This brief searches 16 point defects in crystals that contain niobium for a defect formation energy of 3.29 eV within 0.20 eV. Candidates are calculated one by one with PBE in VASP. Earlier calculations give the following maximum shift of a host atom for each candidate.

| candidate | crystal structure | defect | max. shift of a host atom (Å) |
|---|---|---|---|
| TaNbO5 | Pm | Nb vacancy, cell of 27 atoms | 1.41 |
| LiNbMnO4 | P4_322 | Li-on-Mn antisite, cell of 28 atoms | 0.19 |
| ZrHf3Nb2N6 | P3m1 | N vacancy (site 1 of 6), cell of 35 atoms | 0.09 |
| Hf3Ti2NbN6 | Amm2 | Hf vacancy (site 1 of 3), cell of 23 atoms | 0.13 |
| ZrNbCN | P4/mmm | Nb vacancy, cell of 31 atoms | 0.14 |
| Ba2TiNbO6 | P4/mmm | Ti vacancy, cell of 39 atoms | 0.30 |
| TaNbAl6 | P4/mmm | Al vacancy (next to 8 Al and 4 Ta), cell of 31 atoms | 0.06 |
| TaNb2C3 | Immm | Ta-on-Nb antisite, cell of 30 atoms | 0.01 |
| TiTa2NbAl12 | Pmmm | Nb-on-Al antisite (site 1 of 6), cell of 32 atoms | 0.07 |
| NbAlPb2O6 | P4/mmm | O vacancy (next to 2 Al), cell of 29 atoms | 0.26 |
| NbPS | Immm | S-on-P antisite, cell of 30 atoms | 0.11 |
| Ti2NbCN2 | P3m1 | Ti vacancy (next to 6 N), cell of 23 atoms | 0.09 |
| TaNb2N3 | P-6m2 | Nb vacancy, cell of 23 atoms | 0.12 |
| Li2TaNbO6 | R3 | O vacancy (site 2 of 2), cell of 39 atoms | 0.14 |
| NbVC2 | R-3m | Nb vacancy, cell of 27 atoms | 0.14 |
| ZrTiNbN3 | Imm2 | N vacancy (site 1 of 3), cell of 29 atoms | 0.08 |

Earlier results for point defects in crystals that contain niobium show that those with a larger maximum shift of a host atom mostly have a higher defect formation energy, which guides the choice.

The search starts with the O vacancy in Li2TaNbO6, which gives 6.13 eV. Above target. Next is the Ta-on-Nb antisite in TaNb2C3, whose maximum shift of a host atom is smaller, at 0.01 Å. It returns -0.06 eV. A straight line through the last two results puts the target at a maximum shift of a host atom of about 0.08 Å. Of those left, the N vacancy in ZrTiNbN3 comes nearest (0.08 Å) and gives 2.39 eV. That is too low. The next candidate has a larger maximum shift of a host atom: the Hf vacancy in Hf3Ti2NbN6 (0.13 Å), which gives 3.98 eV. As the value is above the target, the N vacancy in ZrHf3Nb2N6 is chosen next for its smaller maximum shift of a host atom of 0.09 Å. It yields 3.24 eV. That matches the target of 3.29 eV within the tolerance, so this is the crystal looked for, found after five runs.